**Searching crystals that contain oxygen for a crystal of given band gap**

Out of 13 crystals that contain oxygen, which has a band gap of 4.05 eV, within 0.20 eV? I computed candidates one after another with r2SCAN in VASP. Relaxation was done separately, with PBE. Candidates and their known mean atomic mass:

| candidate | mean atomic mass (u) |
|---|---|
| LaYTi2O6 (P4/mmm) | 41.95 |
| LaScAlBiO6 (R3) | 51.58 |
| LiBiO3 (R-3c) | 52.78 |
| K2Si2Ge2O7 (P-3m1) | 30.12 |
| HfVO4 (Cmmm) | 48.90 |
| Sr3HfMoO7 (I4mm) | 54.11 |
| Sr2HfSi2O8 (P4bm) | 41.38 |
| Mg3ZnSi2O8 (R-3m) | 23.03 |
| SrCaSn2O6 (P4/mmm) | 46.11 |
| Mg3Zn2Cd3O8 (Pmm2) | 41.81 |
| WSnO4 (P4/mmm) | 61.09 |
| Zn2SiO4 (I4/mmm) | 31.83 |
| Ba2SrZr3O9 (Amm2) | 52.00 |

Earlier results for crystals that contain oxygen show that a higher mean atomic mass mostly goes with a smaller band gap, which guides the choice here.

HfVO4 goes first and gives a band gap of 0.25 eV.

Too low. A lower mean atomic mass should help, so the next candidate is Mg3ZnSi2O8, with a mean atomic mass of 23.03 u. It gives 4.26 eV.

Above the target. A higher mean atomic mass is tried with Zn2SiO4 (31.83 u), which gives 2.06 eV.

Fell short. Next, K2Si2Ge2O7, whose mean atomic mass is lower at 30.12 u, gives 3.95 eV.

This crystal fits, so the search stops.